# Finding a crystal with a set effective electron mass among crystals of four elements

Task: among 14 crystals of four elements, find one with an effective electron mass of 0.382 mₑ ± 0.040 mₑ. Each candidate is calculated separately with PBE+U in VASP. All crystal structures had been relaxed with PBEsol before these calculations.

Previous calculations provide the minimum direct gap for each candidate, shown in the table.

<table>
<tr><th>candidate</th><th>minimum direct gap (eV)</th></tr>
<tr><td>Ca3Ti2SnO9 (Cmmm)</td><td>3.3</td></tr>
<tr><td>HgPbSeS (P3m1)</td><td>0.5</td></tr>
<tr><td>KLaZnH6 (P3m1)</td><td>1.7</td></tr>
<tr><td>ZnPbSeS (P3m1)</td><td>1.5</td></tr>
<tr><td>HfTiPb2O6 (P4/mmm)</td><td>2.3</td></tr>
<tr><td>KYTi2O6 (I-42m)</td><td>2.7</td></tr>
<tr><td>Li2NbSbO6 (R-3)</td><td>3.3</td></tr>
<tr><td>NaScZn4N4 (P2/m)</td><td>1.4</td></tr>
<tr><td>ZrTiPb2O6 (P4/mcc)</td><td>2.2</td></tr>
<tr><td>Zr2HfTiO8 (Pm)</td><td>3.8</td></tr>
<tr><td>MgCuHBr2 (P2/m)</td><td>3.0</td></tr>
<tr><td>MgPbSeS (P3m1)</td><td>1.8</td></tr>
<tr><td>TiCdH2O4 (Pm)</td><td>3.1</td></tr>
<tr><td>GaInCu2O4 (P-3m1)</td><td>1.8</td></tr>
</table>

Earlier results for crystals of four elements show that those with a larger minimum direct gap mostly have a larger effective electron mass. This guides the choice of candidates.

1. The calculation for MgPbSeS, the first candidate, yields 0.430 mₑ.
2. Too high, so next comes a crystal with a smaller minimum direct gap: KLaZnH6, at 1.7 eV. It gives 0.563 mₑ.
3. Against the rule of thumb, the value for KLaZnH6 is further from the target. The minimum direct gap is clearly not the whole story. Since that is too high, NaScZn4N4, with a smaller minimum direct gap of 1.4 eV, is next. Result: 0.182 mₑ.
4. Linear estimate: minimum direct gap ≈ 1.6 eV. Closest remaining candidate: ZnPbSeS, at 1.5 eV. Result: 0.378 mₑ.

This crystal is the one sought, and the search ends here.